Calculations with PBE+D3(BJ), run in VASP 6.6.1, are used to find the biaxial strain in the (0001) plane at which TaMoSe2S2 (P3m1) has a volume per atom of 18.5 Å³ to within 0.1 Å³. Runs can be performed only at -4.5, -3, -1.5 and 0 %.

First run: 19.3 Å³ at 0 %.

The value so far is too high. Since stretching a crystal usually gives it more volume, the next setting is -1.5 %, which gives 18.8 Å³.

A linear estimate from the last two runs puts the target near -2.4 %. The closest setting available, -3 %, gives 18.3 Å³.

The search ends without a match. The target of 18.5 Å³ falls between the results for neighbouring settings -3 % and -1.5 %, yet both miss the tolerance. -3 % comes closest, with 18.3 Å³, and linear interpolation puts the target near -2.4 %.